**Finding a crystal with the required electron affinity among films with (11-20) faces**

The electron affinity is to be 0.93 eV, within 0.10 eV, for one of 16 films with (11-20) faces. Candidates are calculated singly with PBEsol, using Quantum ESPRESSO 7.5. Before these calculations, the structures were relaxed with PBE. Earlier calculations give the band gap of each candidate, listed below.

| candidate | crystal structure | film | band gap (eV) |
|---|---|---|---|
| Sr4N2ClF(11-20) | – | 8 Å, Cl at the surface | 0.772 |
| In2CS(11-20) | R3m | 7.7 Å | 0.536 |
| GaAlN2(11-20) | P3m1 | 9.5 Å | 2.211 |
| GeTe(11-20) | R3m | 6.3 Å | 0.581 |
| AlBAs2(11-20) | – | 9 Å, As at the surface | 0.391 |
| Na2BrCl(11-20) | R-3m | 10.4 Å | 3.801 |
| Sr4HN2F(11-20) | – | 8 Å, H at the surface | 0.983 |
| YAl3N4(11-20) | P3m1 | 8.2 Å | 2.125 |
| SrPbCl4(11-20) | R-3m | 10.0 Å | 4.023 |
| CuAgCl2(11-20) | P3m1 | 3.9 Å | 1.407 |
| ZnHg4S5(11-20) | R3m | 8.3 Å | 0.875 |
| SnPbTeSe(11-20) | R3m | 6.7 Å | 0.468 |
| ZrSiC2(11-20) | R3m | 9.9 Å | 0.747 |
| LaYO3(11-20) | P3m1 | 7.6 Å | 2.882 |
| MgHgTeSe(11-20) | R3m | 13.5 Å | 0.945 |
| BaSrF4(11-20) | R-3m | 6.4 Å | 5.263 |

For films with (11-20) faces, earlier results show the electron affinity is mostly smaller where the band gap is larger. That points the way.

The calculation for LaYO3(11-20), taken first, gives 1.36 eV. Above target, so the next candidate has a larger band gap. This is Na2BrCl(11-20), at 3.801 eV, giving 2.24 eV. The result for Na2BrCl(11-20) moved away from the target, against the rule of thumb, so the band gap is not all that counts. The search continues. Since the value exceeds the target, we choose a larger band gap: BaSrF4(11-20) (5.263 eV), which gives 0.95 eV. That matches the target within the tolerance, and the search is complete after three runs.